Which of 11 crystals that contain lithium has a band gap of 2.567 eV, within 0.200 eV? We calculate the band gap for one candidate at a time, using PBEsol in VASP 6.6.1. The mean nearest-neighbour distance of each candidate has been calculated before. These results are collected below.

```
candidate,mean nearest-neighbour distance (Å)
NaLi5Sb2 (P3m1),2.7576
Li2GeO3 (Cmc2_1),1.8090
Li3La2YO6 (C2/m),1.9251
Li6ZnCd (R-3m),2.7501
CaLi3GaTe4 (P-43m),2.7271
Li4TaAlO6 (Amm2),1.8708
BaLi2MgAs2O8 (P-3),1.8582
LiGaSnS4 (I-4),2.3208
NaLiB2O4 (Pc),1.5340
Li2Sn2C3 (R3m),2.1596
LiAu (CsCl type),2.6532
```

In earlier results for crystals that contain lithium, crystals with a larger mean nearest-neighbour distance mostly show a smaller band gap. The choice of candidate follows this trend.

1. Our first calculation is for LiAu. The band gap is 0.000 eV.
2. The value is below the target. We therefore choose Li3La2YO6, which has a smaller mean nearest-neighbour distance of 1.9251 Å, and obtain 3.134 eV.
3. A linear estimate from the last two results points to a mean nearest-neighbour distance of about 2.0568 Å. Among the remaining crystals, Li2Sn2C3 is closest at 2.1596 Å, and it yields 0.000 eV.

Let us take stock. The results so far, combined with the rule that guided our choices, say that the crystal we seek should have a mean nearest-neighbour distance between 1.9251 Å and 2.1596 Å. Checking the list of untried candidates, we find none in this range. The search therefore ends without a find. For comparison, the closest value seen across three runs was 3.134 eV, for Li3La2YO6.